Looking through crystals of three elements for the right band gap

Here the task was to find, among 14 crystals of three elements, a crystal with a band gap of 1.8 eV (tolerance 0.2 eV). We worked through them one by one with HSE06 calculations in VASP. We did not relax the structures in these runs. That had been done beforehand with r2SCAN.

This was the mean atomic mass we already knew for each candidate:

```
candidate,structure,mean atomic mass (u)
Ge5Te3Se2,R-3m,90.4
Ba3SrO4,Pm-3m,70.5
Al3InN4,P-43m,31.5
NaGaS2,I-42d,39.2
BaCrO3,cubic perovskite,47.5
Cs3AuGe4,Pmmn,110.8
HfWN2,P-6,97.6
SnPb2Se3,I4/mmm,128.3
NaBO2,I-42d,16.4
ZnGeN2,Pna2_1,41.5
HfTiO4,P4/nbm,48.4
Zn5TeS4,I-4m2,58.3
AlGaTe5,I-4,105.0
AlGaS2,I4/mcm,40.2
```

For crystals of three elements, earlier results suggested that when the mean atomic mass was higher, the band gap was mostly smaller. That steered the choice.

We picked SnPb2Se3 to start with, and it came out at 0.3 eV. To bring the value up, the next pick had a lower mean atomic mass. It was AlGaTe5, whose mean atomic mass was 105.0 u, and the result was 1.8 eV. So this crystal was the one, and the search ended.